**Searching crystals of three elements for a target formation energy**

Target: a formation energy of -3.208 eV/atom, within 0.100 eV/atom. The candidates are 10 crystals of three elements. Their formation energy is calculated one by one with MACE-MPA-0 in MACE 0.3.16. Earlier calculations give the mean nearest-neighbour distance of each candidate. The table lists them.

\begin{tabular}{lrr}
\hline
candidate & structure & mean nearest-neighbour distance (Å) \\
\hline
K3In3Bi2 & P-6m2 & 3.3513 \\
Ti5SnN8 & R-3m & 1.9908 \\
Zn2SeS & R3m & 2.3914 \\
SrTiO3 & P6\_3/mmc & 2.1020 \\
In3BiO6 & R3 & 2.1854 \\
TaMoC2 & P-6m2 & 2.2187 \\
LaNbO4 & I4\_1/a & 1.9975 \\
GaFe3Co4 & P4/mmm & 2.4716 \\
HfPbO3 & cubic perovskite & 2.2512 \\
Rb3NbO8 & I-42m & 1.8907 \\
\hline
\end{tabular}

Earlier results cover crystals of three elements. In them, a higher formation energy usually accompanies a larger mean nearest-neighbour distance. That trend guides which candidate comes next.

The search starts with K3In3Bi2. The result is -0.111 eV/atom.

The result is too high. Next comes HfPbO3, with a smaller mean nearest-neighbour distance of 2.2512 Å. Its value is -2.706 eV/atom.

A linear estimate from the last two results points to a mean nearest-neighbour distance near 2.0384 Å. The closest candidate left is LaNbO4, with 1.9975 Å. Its result is -3.284 eV/atom.

That is the crystal looked for. No further candidates are needed.